## Locating the pressure at which TiTa2NbN4 (P2/m) attains a prescribed lattice parameter b

We ask what pressure brings the lattice parameter b of TiTa2NbN4 (P2/m) to 3.0848 Å, allowing a deviation of 0.0010 Å. The answer is sought through calculations with PBE in CP2K 2026.2. It should be kept in mind that the available settings are restricted to 0, 1.5, 3 and 6 GPa, and no calculation can be performed between or beyond them.

The first run, at 0 GPa, gives 3.0926 Å.

It is known that pressure usually shortens the lattice parameters. With the current value too high, this fixes the side on which the search must continue, and the run with 3 GPa returned 3.0826 Å.

The target is now bounded by the results at 0 GPa and 3 GPa. A run at 1.5 GPa, which lies between the two, gives 3.0876 Å.

Although the results for 1.5 GPa and 3 GPa, which are neighbours among the available settings, bracket 3.0848 Å, neither falls within the tolerance, and the search closes without success. The closer result belongs to 3 GPa, at 3.0826 Å, and a linear interpolation places the target at roughly 2.3 GPa.